The aim was to find the pressure at which the density of Si7Ge4C3 (Imm2) reached 4.096 g/cm³, within 0.010 g/cm³. Calculations with PBEsol in VASP 6.6.1 were used. Runs were possible only at 0, 2.5, 5 and 10 GPa.

The first run, at 0 GPa, gave 3.933 g/cm³. It is known that pressure raises the density. Because the current value was too low, 5 GPa was chosen next. It gave 4.090 g/cm³. As this lay within the tolerance, the search stopped here, having used two runs.